## Screening crystals of space group I-4m2 for a given volume per atom

I looked for a crystal among 10 crystals of space group I-4m2 with a volume per atom of 12.8 Å³, within 0.7 Å³, calculating the volume per atom for one candidate at a time with SevenNet-0 in SevenNet 0.13.0. I used the already known mean atomic masses of the candidates, collected in the following table.

| candidate | mean atomic mass (u) |
|---|---|
| Zr2SiSnO8 | 38.10 |
| In3SbAs2 | 102.68 |
| ZrHfTi2O8 | 41.12 |
| Ba2MnReSb4 | 125.36 |
| Ce2SiSnO8 | 46.25 |
| Si4Ge5Sn | 59.42 |
| In2CuPSe2 | 80.35 |
| YTaO4 | 55.64 |
| BaSrCu4O4 | 54.31 |
| MnCuSb | 80.08 |

To choose among the candidates, I relied on earlier results for crystals of space group I-4m2: in these, the volume per atom is mostly larger where the mean atomic mass is higher.

Starting with In3SbAs2, I obtain 31.8 Å³.

The value is above the target. Moving to a lower mean atomic mass, I calculated Zr2SiSnO8, whose mean atomic mass is 38.10 u, and found 12.5 Å³.

That is within the tolerance of the target, and I stopped the search at this crystal.